### Finding a crystal with a set band gap among crystals of space group P-1 that contain oxygen

We are looking among 10 crystals of space group P-1 that contain oxygen for one with a band gap of 1.16 eV, to within 0.06 eV. Each candidate is calculated separately with PBE in GPAW.

From earlier calculations we already know the volume per atom of every candidate. Here they are:

| candidate | volume per atom (Å³) |
|---|---|
| NaZnP2HO7 | 11.381 |
| HfSi2GeO8 | 9.638 |
| Hf2SiGeO8 | 10.791 |
| HfSiSn2O8 | 10.482 |
| SiGeSn2O8 | 10.597 |
| BiSbAs2O10 | 14.761 |
| VBi2SbO8 | 13.237 |
| CaFe2O4 | 11.540 |
| Al2SnO5 | 10.996 |
| Rb4SnO4 | 23.674 |

Earlier results for crystals of space group P-1 that contain oxygen show that those with a larger volume per atom mostly have a smaller band gap. We use this to guide the choice among the candidates. First up is HfSiSn2O8, with a result of 2.38 eV. Too high. The next candidate is BiSbAs2O10, with a larger volume per atom of 14.761 Å³, and it gives 1.15 eV. That is within the tolerance, so this is the crystal we were looking for.